To find the thickness of a film with (100) faces that gives ZnSiN2 (Pna2_1) a mean nearest-neighbour distance of 1.7926 Å (within 0.0030 Å), we ran a series of MACE-MPA-0 calculations in MACE. For this question, the choice is limited to 5.2, 7.9, 10.5 and 13.1 Å, since those are the only settings at which runs are possible.

A first calculation at 7.9 Å returns 1.7643 Å. That is too low, and a single run does not tell us which way to move. A second run at 13.1 Å gives 1.7923 Å. This falls inside the tolerance, so no further runs are needed. In total the search took two runs.